I want to know at which pressure the lattice parameter a of MgTe (P4_2/mnm) reaches 7.765 Å, within 0.009 Å. I answer this with PBEsol calculations in the unnamed code. The available runs cover 0, 0.5, 1 and 1.5 GPa and nothing in between.

The first run, at 1.5 GPa, gives 7.576 Å.

With the value too low, I used what is known from physics: pressure usually shortens the lattice parameters. That pointed me to 1 GPa, and the run gave 7.641 Å.

By a linear estimate from the last two runs, the target lies near 0.05 GPa. I run the closest available setting, 0 GPa, and get 7.760 Å.

That is within the tolerance, so I ended the search here after three runs.

Below is the full set of runs mentioned above, from first to last.

| pressure (GPa) | a (Å) |
|---|---|
| 1.5 | 7.576 |
| 1 | 7.641 |
| 0 | 7.760 |